**Tuning the strain normal to the plane of NbP (I4_1md) by biaxial strain in the (110) plane**

The biaxial strain in the (110) plane is sought at which the strain normal to the plane of NbP (I4_1md) comes to -0.904 %, within 0.100 %. The strain normal to the plane is calculated with PBEsol in SIESTA. Given: calculations can be carried out at -3, -1.5, +1.5 and +3 % and at no intermediate or further setting.

At -3 %, the first run gives 1.365 %. The value so far is too high. Since a crystal that is stretched in a plane usually gets thinner across it, the next setting is -1.5 %, on the side this indicates. It gives 0.639 %. A straight line through the last two runs reaches the target at about +1.7 %. The nearest available setting is +1.5 %, which gives -0.624 %. Not yet at the target, though moving toward it. Run at +3 %: -1.230 %. Between +1.5 % and +3 % there is no further setting, and the target of -0.904 % lies between their results. Neither result is within the tolerance. The best available is +1.5 %, which gives -0.624 %. Interpolating linearly gives an estimate of about +2.2 % for the target.